Finding the biaxial strain in the (001) plane that gives ZnTe (zinc blende) a chosen density

To find the biaxial strain in the (001) plane at which ZnTe (zinc blende) has a density of 5.648 g/cm³ within 0.006 g/cm³, runs at several settings are calculated with PET-OMAD-S in UPET 0.3.1. Calculations are available only at -0.8, 0, +0.8 and +1.6 %.

At 0 %, the first calculation gives 5.720 g/cm³. The value found up to this point is too high. Stretching a crystal usually lowers its density, so the search moves to +1.6 %, where the result is 5.646 g/cm³. This meets the target of 5.648 g/cm³ within the tolerance, which ends the search.